Among 11 crystals of the Cu3Au type, one with a Fermi velocity of 5.24 ×10⁵ m/s (tolerance 0.10 ×10⁵ m/s) is sought. Each candidate is calculated in turn with r2SCAN in VASP. The geometries come from an earlier relaxation with PBE.

Known mean atomic mass of each candidate:

| candidate | mean atomic mass (u) |
|---|---|
| FePd3 | 93.8 |
| ZrIr3 | 167.0 |
| Co3Rh | 69.9 |
| FeNi3 | 58.0 |
| Co3Pd | 70.8 |
| NiW3 | 152.6 |
| Ni3Pt | 92.8 |
| LaBi3 | 191.5 |
| Fe3Ni | 56.6 |
| TaIr3 | 189.4 |
| Co3Ru | 69.5 |

In earlier results for crystals of the Cu3Au type, mean atomic masses and Fermi velocities mostly rise together, a higher mean atomic mass going with a higher Fermi velocity. This guides the choice. The first run, for LaBi3, gives 8.42 ×10⁵ m/s. Too high. Next is FePd3, whose mean atomic mass is lower (93.8 u). Result: 3.83 ×10⁵ m/s. The result is too low. ZrIr3, with the higher mean atomic mass of 167.0 u, follows and gives 5.23 ×10⁵ m/s. The result meets 5.24 ×10⁵ m/s within the tolerance, and this crystal is the one looked for.